## A screen of crystals of space group P-6m2 by density

Out of 17 crystals of space group P-6m2, which one has a density of 2.64 g/cm³ (within 0.30 g/cm³)? To find out, we calculated the density for the candidates one after the other, using LDA in VASP. To guide the search, the table shows the known mean atomic mass of each candidate.

```
candidate,mean atomic mass (u)
Y2GaP3,56.7
Al4B4AsP3N4,23.4
NbWS4,67.5
La2ScAlO6,44.6
ScTi6Mo,53.5
TiNi6Si4,46.6
Co4Cu3Ag,66.8
ZrTaN2,75.0
Al3Cu3Ru2,59.2
AlAg2Sn,90.4
AlBPN,20.7
ScIn3C3,60.8
Lu2ScGaSe6,93.8
TiMo3N4,49.0
Al6CuIr,52.2
NbPI,83.6
WTeS,114.5
```

Our choice was guided by earlier results for crystals of space group P-6m2, where those with a higher mean atomic mass mostly also have a higher density.

First we calculated Y2GaP3: 4.66 g/cm³.

This is too high, so next we tried a crystal with a lower mean atomic mass: La2ScAlO6, whose mean atomic mass is 44.6 u. It gives 5.37 g/cm³.

Against our rule of thumb, La2ScAlO6 ends up further from the target. This shows that the mean atomic mass is not the only thing that counts, so we continued the search. To lower the result, the search moves to a lower mean atomic mass, choosing AlBPN (20.7 u). Its result is 2.45 g/cm³.

That is close enough, so this is the one.